# Which of the crystals of three elements has the wanted effective electron mass?

Out of 13 crystals of three elements, which one has an effective electron mass of 0.43 mₑ (within 0.02 mₑ)? To find out, we calculated the effective electron mass for the candidates one after the other, using GLLB-SC in GPAW 26.7.0. Before these calculations, the crystal structures had been relaxed with PBEsol.

From earlier calculations we already know the minimum direct gap for every candidate. These values are shown here:

```
candidate         structure  minimum direct gap (eV)
Hf3Ge3N8                P-6                      3.2
Si5SnC6                P3m1                      3.2
MgGeO3                  R-3                      6.8
HgPbSe2                P3m1                      1.2
ZnSiN2                 P3m1                      1.9
CaSnO3     cubic perovskite                      4.8
HfSnO4               Pmc2_1                      5.4
TlBiI4                 Cmmm                      1.9
Zn3Se2S                P3m1                      2.5
Mg5Cd3Se8              P222                      3.4
ZrSi2O6                C222                      9.1
ZrSiC2                  R3m                      2.0
CsCaH3     cubic perovskite                      6.5
```

Previous results for crystals of three elements suggest that the minimum direct gap and the effective electron mass tend to rise together: a larger minimum direct gap mostly means a larger effective electron mass. We let this guide our choice.

For CaSnO3, our first candidate, we get an effective electron mass of 0.27 mₑ.

The result is too low. MgGeO3, with a minimum direct gap of 6.8 eV, is a candidate with a larger minimum direct gap, and it gives 0.41 mₑ.

So this is the crystal we were looking for.